**Determination of the biaxial strain in the (0001) plane required for a target volume per atom in In2AsP (P3m1)**

For In2AsP (P3m1), the biaxial strain in the (0001) plane required to bring the volume per atom to 26.5 Å³, within 0.1 Å³, was established by a series of LDA calculations with VASP 6.6.1. The search is limited to the values 0, +1, +2 and +3 %, at which calculations can be performed.

A first run at 0 % gave 26.1 Å³. The value obtained so far was too low. Since stretching a crystal usually gives it more volume, the search moved to +2 %, which gave 26.8 Å³.

A linear estimate based on the last two results places the target near +1.1 %. The closest available setting is +1 %, at which 26.5 Å³ was obtained. The deviation from the target of 26.5 Å³ is smaller than the tolerance, and the search was stopped at this point.